Dependence of the mean nearest-neighbour distance of SnSiO4 (Cmmm) on strain along [100] under uniaxial stress

For SnSiO4 (Cmmm), the strain along [100] under uniaxial stress is sought that gives a mean nearest-neighbour distance of 1.820 Å to within 0.001 Å. Each setting is evaluated with LDA in Quantum ESPRESSO. Because the runs were restricted to -1, -0.5, 0, +0.5 and +1 %, intermediate settings are not considered here.

For the first run, at 0 %, the value obtained is 1.823 Å. As the result is too high and stretching a crystal usually moves its atoms apart, the search moves to −0.5 %. That run gives 1.820 Å. This lies within the tolerance, and the search ends.